## Matching a target net spin moment per atom among crystals of space group Fm-3m

Among 9 crystals of space group Fm-3m, which one comes to a net spin moment per atom of 0.243 μB, within 0.030 μB? To find out, PBEsol calculations are run in FLEUR MaX-R8.1, one crystal at a time. The table below collects the density of states near the Fermi level for every candidate, as found in earlier calculations.

```
candidate  DOS within 0.2 eV of the Fermi level (states/eV per atom)
FeCoNi6                                                          1.2
Ba2FeMoO6                                                        0.2
La2MnGa6                                                         0.3
FeNi6Pt                                                          1.1
Sr2VReS6                                                         0.5
Ti3Sn                                                            1.0
CoNi6Pt                                                          1.5
SrRu2PbO6                                                        0.6
MnFePd6                                                          0.8
```

The choice is guided by a trend seen earlier for crystals of space group Fm-3m. Those with a higher density of states near the Fermi level mostly show a larger net spin moment per atom. The first candidate is FeNi6Pt, with a net spin moment per atom of 0.866 μB. That is above the target, so the next candidate has a lower density of states near the Fermi level: La2MnGa6, at 0.3 states/eV per atom. It gives 0.261 μB. This crystal is the one that was looked for, so the search stops here.